# Screening crystals of four elements for a chosen effective electron mass

The task is to find, among 11 crystals of four elements, a crystal with an effective electron mass of 0.629 mₑ, give or take 0.040 mₑ. We compute the candidates one by one with PBE in FLEUR MaX-R8.1.

For each candidate, the minimum direct gap is known from earlier calculations:

```
candidate          minimum direct gap (eV)
YSc2AlN4 (P2/m)                      0.324
LaYAl2O6 (R32)                       4.585
AlIn2As2P (I-4m2)                    0.444
YSc2GaN4 (P4/mmm)                    0.306
Mg2HfTiO6 (Fm-3m)                    1.152
Sc2AlInN4 (P2/m)                     1.513
Cs2NaYF6 (Fm-3m)                     6.906
YScIn2N4 (Pmm2)                      1.389
Ba2ZrTiO6 (Fm-3m)                    2.338
La2LuYO6 (P3m1)                      4.216
RbMg2AsS (I-4m2)                     0.956
```

In crystals of four elements, a larger effective electron mass mostly goes with a larger minimum direct gap, according to earlier results. This guides the search.

For YSc2GaN4, the first candidate, the effective electron mass is 0.221 mₑ. Below target. Ba2ZrTiO6 has a larger minimum direct gap, 2.338 eV, and gives 0.640 mₑ. This is the crystal we wanted. We stop here.